**Target mean nearest-neighbour distance for InFeCo2 (Heusler): search over biaxial strain in the (001) plane**

At which biaxial strain in the (001) plane does the mean nearest-neighbour distance of InFeCo2 (Heusler) come to 2.5410 Å, within 0.0010 Å? Calculations with PBEsol in VASP are used to answer this. Calculations are available only at the following settings: -1.5, 0, +1.5 and +3 %.

The search starts at +3 %, with a result of 2.5689 Å. It is known that stretching a crystal usually moves its atoms apart. As the value was too high, the search moved to +1.5 %, and the result was 2.5569 Å. A linear estimate based on the last two runs points to about -0.5 %, and the nearest available setting, 0 %, yields 2.5473 Å. Linear estimation from the last two runs places the target near -1.0 %. The closest available setting, -1.5 %, gives 2.5408 Å. The deviation from the target is within the tolerance. The search therefore ends.